Calculations with PW91 in FLEUR MaX-R8.1, one candidate at a time, look for a minimum direct gap of 2.0 eV within 0.1 eV among 17 crystals that contain lead. Prior structure relaxation: PBE. The candidates with their known mean atomic mass:

```
candidate           structure  mean atomic mass (u)
Pb2TeS                     Pm                   144
HfSnPb2O6              P4/mmm                    81
CaPbS2                 P4/mmm                    78
Sr2HfPbO6              P4/mmm                    66
Pb4BiSb3O14              R-3m                    74
CaPbSe2                P4/mmm                   101
NaPb2IO6                Fm-3m                    66
Cs2SnPbCl6             P4/mmm                    80
Sr2TiPbO6              P4/mmm                    53
Pb2TeS                 P4/mmm                   144
PbS                 rock salt                   120
Ca2ZrPbO6              P4/mmm                    47
CdPbF4                 P4/mmm                    66
ZrPbSeO2               P4/mmm                    82
CsPbBr3      cubic perovskite                   116
Pb5Se3S2                 R-3m                   134
Pb5Te4S                I4/mmm                   158
```

Previous results for crystals that contain lead mostly pair a higher mean atomic mass with a smaller minimum direct gap, and candidates are chosen accordingly. The first candidate, CaPbSe2, gives 0.8 eV. Since the target is undershot, the next candidate is Sr2TiPbO6, whose mean atomic mass is lower at 53 u, and it returns 0.8 eV. Since the result falls short, the next pick has a lower mean atomic mass: Ca2ZrPbO6 at 47 u, yielding 2.1 eV. Close enough to 2.0 eV, so this is the crystal sought.